The question considered here is at which strain along [010] under uniaxial stress the uniaxial stress of ZnSO4 (Pnma) reaches -1.39 GPa, to within 0.10 GPa. It is answered by calculations with PBEsol in Quantum ESPRESSO. Only the settings -1.6, -0.8, +0.8 and +1.6 % are accessible to calculation.

The initial run is made at +1.6 %. It gives 1.35 GPa. The value obtained so far is too high. Since more stretching needs more tensile stress, the next run is made at +0.8 %, which gives 0.67 GPa.

A straight line through the last two runs reaches the target at about -1.62 %. The nearest available setting is -1.6 %, which gives -1.39 GPa. This value lies within the tolerance, so no further runs are needed.